We seek the strain along [110] under uniaxial stress at which Pb4Te3Se (Pm-3m) attains a uniaxial stress of -0.38 GPa, within 0.09 GPa, using PBEsol calculations in VASP 6.6.1. Calculations are, however, available only at -2, -1, +1 and +2 %, so the answer must be drawn from these settings alone.

The calculation at +1 % returns 0.44 GPa. It is known that more stretching needs more tensile stress. As the result obtained so far is too high, the search moves accordingly to -2 %, where the value is -0.94 GPa. A straight line through the last two runs reaches the target at about -0.8 %. The nearest available setting is -1 %, which gives -0.43 GPa. The result lies within the tolerance, so no further runs are needed.